**Search over biaxial strain in the (001) plane for a specified density of Na4SeS (P4/mmm)**

This memo sets out a search for the biaxial strain in the (001) plane giving Na4SeS (P4/mmm) a density of 2.30 g/cm³ within 0.01 g/cm³, using PET-MAD-S 1.6 calculations in UPET. For this study, calculations are possible at -2, -1, 0, +1 and +2 % and at no other setting.

The first run, at −2 %, gives 2.37 g/cm³. With the current result too high, the search moves to 0 %, because stretching a crystal usually lowers its density. The new value is 2.30 g/cm³. The value falls within tolerance, which concludes the search after two runs.